**Looking through crystals that contain yttrium for the right effective electron mass**

We have 13 crystals that contain yttrium and want one whose effective electron mass is 0.559 mₑ, give or take 0.020 mₑ. The effective electron mass is calculated with PBE in CP2K 2026.2, one candidate at a time. For each candidate, the band gap is known from calculations done before. The values are:

\begin{tabular}{lrr}
\hline
candidate & structure & band gap (eV) \\
\hline
Lu2YBi3O9 & P31m & 1.926 \\
LuYGa2O6 & I-42m & 3.689 \\
YSc2AlIn2N6 & C2 & 1.582 \\
Na3YZnSe4 & P-43m & 1.386 \\
YScAlN3 & C2/m & 0.393 \\
YTi2TaO8 & I-4m2 & 2.663 \\
YSc2InN4 & P4mm & 0.442 \\
Y2Sc2InN5 & I4/mmm & 0.311 \\
YAlN2 & R3m & 1.794 \\
NaYZnN2 & I4mm & 0.929 \\
YSc2AlN4 & P2 & 0.670 \\
Y3C2I & P-3m1 & 0.325 \\
YScSiGeO7 & P1 & 4.510 \\
\hline
\end{tabular}

Previous calculations on crystals that contain yttrium show a pattern: where the band gap is larger, the effective electron mass is mostly larger as well. This steers our choice.

Starting with YSc2AlN4, we get an effective electron mass of 0.386 mₑ. Too low. Going to a larger band gap, we tried YAlN2 (1.794 eV) and got 0.244 mₑ. The result for YAlN2 moved away from the target, against the rule of thumb, so the band gap is not all that matters. We carry on with the search. Since we fell short, the next candidate is LuYGa2O6, whose band gap is larger at 3.689 eV. It comes out at 0.509 mₑ. A straight line through the last two results puts the target at a band gap of about 4.047 eV. Of the candidates left, YScSiGeO7 comes closest, with 4.510 eV, and it gives 0.562 mₑ. This is the one we were looking for, found after four runs.